## Which strain along [1-100] under uniaxial stress gives InAgO2 (R-3m) the wanted transverse strain

r2SCAN calculations in the unnamed plane-wave code are used to find the strain along [1-100] under uniaxial stress that gives InAgO2 (R-3m) a transverse strain of −0.28 %. A result within 0.06 % counts as a match. Only -2.4, -1.2, +1.2 and +2.4 % can be used as settings.

The first calculation is done at −1.2 %. It gives 0.31 %. The value so far is too high. It is known that a crystal that is stretched in one direction usually shrinks across it. The next setting is therefore +1.2 %. It gives −0.30 %. This is within the tolerance of the target. The search ends. The setting for exactly −0.28 % is about +1.12 %, by interpolation between runs.